We seek the pressure for which the calculated density of Al3Ni2 (P-3m1) equals 4.935 g/cm³ within 0.009 g/cm³. All runs use r2SCAN in the unnamed code. The admissible settings are 0, 2, 4 and 6 GPa, and no values between them are computed.

A first calculation at 4 GPa gives 4.997 g/cm³.

The value so far is too high. Since pressure raises the density, the next setting is 2 GPa, which gives 4.934 g/cm³.

This meets the target of 4.935 g/cm³ within the tolerance. The search is complete.